The aim is to find, among 12 crystals of four elements, one with a Debye temperature of 412.19 K, within 20.00 K. Candidates are calculated one after the other with PET-OMat-S in UPET.

Known values of the mean nearest-neighbour distance, from previous calculations, for all candidates:

| candidate | structure | mean nearest-neighbour distance (Å) |
|---|---|---|
| CoPt2RuSi4 | Pm | 2.386 |
| Al3GaP2N2 | Pm | 2.046 |
| TaNb3As2P2 | Cm | 2.568 |
| HfZnGa2N4 | I-42m | 2.005 |
| Mg2VAlO6 | Cc | 1.814 |
| AlGa3In2P6 | Cm | 2.409 |
| Zr2HfTiN4 | P2/m | 2.219 |
| Zr2TiMoN4 | P3m1 | 2.234 |
| Li3Fe3PdO8 | R-3m | 2.065 |
| MgCd3Se2S2 | Cmm2 | 2.552 |
| CrFe4SiB2 | I4/mcm | 2.117 |
| CoCuPdSn | P3m1 | 2.466 |

For crystals of four elements, earlier results link a larger mean nearest-neighbour distance to a lower Debye temperature in most cases. Candidates are chosen with this in mind.

The search starts with CoCuPdSn, which gives 157.70 K.

The result falls short of the target. Next comes Li3Fe3PdO8, whose mean nearest-neighbour distance is smaller at 2.065 Å. Result: 508.59 K.

The last two results define a straight line that reaches the target at a mean nearest-neighbour distance of about 2.175 Å. The next candidate, Zr2HfTiN4 (2.219 Å), gives 589.02 K.

The result for Zr2HfTiN4 moved away from the target, against the rule of thumb. The mean nearest-neighbour distance alone does not decide the outcome. The search continues. Since the value is above the target, the search moves to a larger mean nearest-neighbour distance. AlGa3In2P6, at 2.409 Å, yields 373.14 K.

Linear estimate from the last two results: a mean nearest-neighbour distance of about 2.375 Å. The closest remaining candidate is CoPt2RuSi4, at 2.386 Å. Result: 405.80 K.

This matches 412.19 K within the tolerance. The search ends here.